The goal is a lattice parameter c of 5.0239 Å for TiSi (Pnma), give or take 0.0020 Å. The question is what share of Si replaced by Ge gets there. We use PBE calculations in VASP 6.6.1 to find out. Runs were possible at a fixed set of settings only. These were 0, 6.25, 12.5 and 25 %.

A first calculation at 6.25 % gives 5.0163 Å. The result is below the target. We need a second point to learn the direction. At 25 %, we get 5.0381 Å.

A linear estimate puts the target at roughly 12.8 %. We try 12.5 %, the nearest setting, and get 5.0235 Å. This is close enough to the target of 5.0239 Å. The search stops after three runs.